Adjustment of biaxial strain in the (0001) plane toward a set density for SiGe (R-3m)

The target was a density of 3.860 g/cm³ for SiGe (R-3m), within 0.007 g/cm³, reached by varying the biaxial strain in the (0001) plane. The calculations used MACE-MPA-0 in MACE. Runs were possible only at -0.75, 0, +0.75 and +1.5 %.

The first run, at -0.75 %, gave 3.901 g/cm³. The value so far was too high. Since stretching a crystal usually lowers its density, the next run used 0 %, which gave 3.856 g/cm³. The tolerance was met at this point, and the search for 3.860 g/cm³ was complete.